Calculations with PBEsol in the unnamed code are used to determine the biaxial strain in the (0001) plane at which the Drude plasma energy of CoPtO2 (R-3m) equals 4.488 eV, within 0.006 eV. It is assumed that runs are possible at 0, +1.5, +3 and +4.5 % and at no other settings.

The search is begun at 0 %, where 4.598 eV is found. At the first setting, which lies at one end of those available, the value is too high. It follows that the next candidate is +1.5 %. This run gives 4.588 eV. The change was in the right direction but too small. A run at +3 %, further along, yields 4.546 eV. The linear estimate from the last two runs is about +5.1 %. Since +4.5 % is the nearest available setting, it is chosen, and it gives 4.487 eV. The result agrees with the target within the tolerance, so the search is stopped after four runs.